The question addressed here is which pressure gives ZnCrFeHg (P4mm) a volume per atom of 14.185 Å³, to within 0.040 Å³. Runs are carried out with PBEsol in VASP 6.6.1. Only the settings 0, 2, 4, 6 and 8 GPa are available for these runs.

A first calculation at 0 GPa returns 14.664 Å³.

The value so far is too high. Since pressure lowers the volume per atom, the next setting lies on the side this indicates, and 4 GPa gives 14.208 Å³.

The result is within tolerance, which concludes the search.